**Si13Ge (R3m) and biaxial strain in the (0001) plane: a step-by-step search for a wanted density**

In this example we want to find the biaxial strain in the (0001) plane at which the density of Si13Ge (R3m) comes to 2.65 g/cm³, within 0.01 g/cm³. We answer this with calculations using PET-OMAD-S in UPET. Only -2, -1, 0, +1 and +2 % are available as settings for the runs, and any answer must be chosen from among them.

The first run is made at 0 % and gives a value of 2.57 g/cm³.

With a value that is too low, we can use what physics tells us to pick the next setting. In this case stretching a crystal usually lowers its density, which points toward -2 %, and that setting gives 2.65 g/cm³. That result is close enough to the target, 2.65 g/cm³, and the search ends after two runs.